Which of 8 crystals that contain tungsten has a minimum direct gap of 1.46 eV within 0.06 eV? To answer this, candidates were calculated one after another using PBEsol as implemented in Quantum ESPRESSO. All calculations used structures that had been relaxed beforehand with rev-vdW-DF2.

Known values of mean atomic mass for the candidates are collected in the table below.

<table>
<tr><th>candidate</th><th>structure</th><th>mean atomic mass (u)</th></tr>
<tr><td>WMo3Te6Se2</td><td>P-6m2</td><td>116.3</td></tr>
<tr><td>WTe2</td><td>P6_3/mmc</td><td>146.3</td></tr>
<tr><td>W4Te7Se</td><td>P3m1</td><td>142.3</td></tr>
<tr><td>WMo3S8</td><td>Imm2</td><td>60.7</td></tr>
<tr><td>WMo3Te8</td><td>Imm2</td><td>124.4</td></tr>
<tr><td>WMo3O12</td><td>Pm</td><td>41.5</td></tr>
<tr><td>WMo3Se8</td><td>Imm2</td><td>92.0</td></tr>
<tr><td>WSiGe2O8</td><td>P3</td><td>40.4</td></tr>
</table>

The choice of the next candidate draws on earlier results for crystals that contain tungsten, in which a higher mean atomic mass was mostly accompanied by a smaller minimum direct gap. For WSiGe2O8, taken first, the result is 3.12 eV. As the result exceeds the target, we turned to WMo3Te8, whose mean atomic mass is higher (124.4 u). The calculated value is 0.87 eV. From the last two results, a linear estimate gives a mean atomic mass of approximately 102.4 u. Among the candidates not yet calculated, WMo3Se8 (92.0 u) is nearest, and its value is 1.16 eV. The last two results, connected by a straight line, point to a mean atomic mass of around 58.5 u. Of those remaining, WMo3S8 lies nearest at 60.7 u and yields 1.49 eV. This crystal meets the requirement, and no further candidates were examined.